**Identification of a crystal with a specified maximum atomic spin moment among crystals of space group Imm2**

From a set of 10 crystals of space group Imm2, a crystal with a maximum atomic spin moment of 4.2 μB, allowing a deviation of 0.1 μB, is to be found. Each candidate is calculated individually in GPAW at the PBEsol level. The following table lists the mean nearest-neighbour distance of every candidate, as known from earlier calculations.

```
candidate      mean nearest-neighbour distance (Å)
CoNiCu                                       2.455
CrCd2Ge2                                     2.609
CoNiCu2                                      2.464
AlCo2Cu2                                     2.466
Al6Co2NiPtRh2                                2.496
HfTiCrN3                                     2.092
CrHg2Ge2                                     2.645
MnZnCdSe3                                    2.500
CuRhF8                                       1.827
HfAl2Cu2SnO8                                 1.965
```

In earlier results for crystals of space group Imm2, the maximum atomic spin moment is mostly larger when the mean nearest-neighbour distance is larger. The selection of candidates is based on this. The calculation of HfTiCrN3 is carried out first and gives 2.1 μB. The last result falls short of the target. A candidate with a larger mean nearest-neighbour distance is therefore calculated: MnZnCdSe3 (2.500 Å), which yields 4.2 μB. This is within the tolerance around the target of 4.2 μB, so this crystal is the one sought. The search is ended after two runs.